At which pressure does the volume per atom of Nb2AlC (P6_3/mmc) reach 13.935 Å³, within 0.030 Å³? Answered by PET-OMAD-S calculations in UPET. Runs are possible only at 0, 2, 4 and 6 GPa.

Beginning at 4 GPa: 14.005 Å³.

Because pressure lowers the volume per atom and the current value is too high, 6 GPa is tried next. It gives 13.854 Å³. Between 4 GPa and 6 GPa the result crosses the target of 13.935 Å³, but both miss the tolerance, and there is no setting between them. Best result: 14.005 Å³, for 4 GPa. A straight line between the two reaches the target near 4.9 GPa.